The task is to find, among 13 crystals that contain selenium, a crystal with a minimum direct gap of 0.34 eV give or take 0.05 eV. We work through the candidates one by one, using PBE+D3(BJ) in VASP.

The table below gives the volume per atom for each candidate, taken from earlier calculations.

```
candidate          volume per atom (Å³)
MgSbSe3 (R-3)                    25.763
Sb6Te6Se2S (Cm)                  29.274
MgIn2Se4 (R-3m)                  27.044
Bi2Sb2Se3S3 (R3m)                25.908
Sb2SeSI2 (P2_1/m)                29.774
ZnPbSe2 (P-6m2)                  30.790
BiSbTe2Se (R3m)                  30.703
Re3Se4Cl (P-1)                   21.817
WTeSe (P6_3mc)                   21.923
Al2SeS (P-6m2)                   22.885
SiSn3Se8 (P-3m1)                 24.389
MgPbSeS (P3m1)                   27.074
ScSbSe3 (Pnma)                   23.222
```

Among crystals that contain selenium, a larger volume per atom usually goes with a smaller minimum direct gap, according to earlier results. This helps us decide which candidate to try next. Starting with WTeSe, we find a minimum direct gap of 1.38 eV. The value lies above the target, so we turn to MgPbSeS, whose volume per atom of 27.074 Å³ is larger. It comes out at 0.46 eV. Too high. The next candidate should have a larger volume per atom, so we pick Sb6Te6Se2S, with 29.274 Å³, and get 0.31 eV. This is the crystal we were looking for.